Aim: among 10 zirconium-doped crystals that contain molybdenum, find one with a substitution energy of 0.435 eV, within 0.040 eV. Candidates are calculated one by one with MACE-MPA-0 in MACE. Earlier calculations give the distance to the site's neighbours of each candidate:

```
candidate  crystal structure                      defect  mean distance to neighbours (Å)
TiMo               CsCl type  Zr-doped, cell of 32 atoms                             2.81
TiAl3Mo3                  R3  Zr-doped, cell of 35 atoms                             2.83
HfMoC2                 P-3m1  Zr-doped, cell of 36 atoms                             2.35
HfMoCN                  P3m1  Zr-doped, cell of 36 atoms                             2.34
MoN                   P6_3mc  Zr-doped, cell of 32 atoms                             2.24
TaMo4                   I4/m  Zr-doped, cell of 25 atoms                             2.80
TiTaMo6               P4/mmm  Zr-doped, cell of 32 atoms                             2.79
Ta5W4Mo               P4/mmm  Zr-doped, cell of 40 atoms                             2.84
W7Mo                    C2/m  Zr-doped, cell of 24 atoms                             2.79
WMoSi2Ge2               Amm2  Zr-doped, cell of 36 atoms                             2.74
```

The choice is guided by earlier results for zirconium-doped crystals that contain molybdenum: a larger distance to the site's neighbours has mostly come with a higher substitution energy. Starting with Zr-doped MoN, the calculated substitution energy is -1.246 eV. To go up, the next choice is Zr-doped Ta5W4Mo, whose distance to the site's neighbours of 2.84 Å is larger. It gives 0.772 eV. A straight line through the last two results puts the target at a distance to the site's neighbours of about 2.74 Å. Of those left, Zr-doped WMoSi2Ge2 comes nearest (2.74 Å) and gives -0.389 eV. From the last two results, a straight line points to a distance to the site's neighbours near 2.81 Å. Zr-doped TiMo is nearest among those left, with 2.81 Å, and gives 0.456 eV. With this result the search has found its crystal, after four runs.